Task: find the pressure that brings the lattice parameter a of Al3Ga4InSb8 (R3m) to 4.3519 Å (tolerance 0.0050 Å). Method: PBE+D4, program: CP2K. The set of settings for which results can be obtained is limited to 0, 1, 2 and 4 GPa.

At 4 GPa, the first run yields 4.2850 Å.

The last result is too low, and pressure usually shortens the lattice parameters. Accordingly, 2 GPa is tried next. It yields 4.3300 Å.

A line through the last two points meets the target at about 1.0 GPa. The run at 1 GPa, the nearest setting, yields 4.3553 Å.

The result lies within the tolerance, and the search stops here, after three runs.